## Crystals that contain molybdenum: screening by density

The aim is a density of 12.16 g/cm³, within 0.20 g/cm³, among 10 crystals that contain molybdenum. Each candidate gets its own r2SCAN calculation in GPAW 26.7.0.

Below, each candidate with its mean atomic mass, which is known beforehand.

| candidate | mean atomic mass (u) |
|---|---|
| NbMo3C2N2 (Pm) | 54.10 |
| Ta5MoC6 (C2/m) | 89.40 |
| AlMo2 (I4/mmm) | 72.96 |
| Mo3Ge2PbC2 (Cmm2) | 83.04 |
| W2MoSi6 (C222) | 70.24 |
| MoN (NiAs type) | 54.98 |
| Co4WMo (P-6m2) | 85.92 |
| Ta2Nb2VMoN6 (P-6) | 64.89 |
| WMo (R3) | 139.90 |
| TiMo2B6 (R-3m) | 33.85 |

Previous data on crystals that contain molybdenum link a higher mean atomic mass to a higher density in most cases, and that steers which candidate comes next.

1. Starting with NbMo3C2N2, the result is 8.61 g/cm³.
2. Since this falls short, a candidate with a higher mean atomic mass is chosen: Ta5MoC6 (89.40 u), which returns 13.49 g/cm³.
3. The two most recent results, joined by a straight line, point to a mean atomic mass of roughly 79.78 u. Mo3Ge2PbC2, with 83.04 u, is the nearest remaining candidate, and its calculation gave 7.46 g/cm³.
4. The result lies below the target, so the search moves to a higher mean atomic mass. Co4WMo, at 85.92 u, gives 12.13 g/cm³.

Close enough to 12.16 g/cm³. This crystal is the one, found after four runs.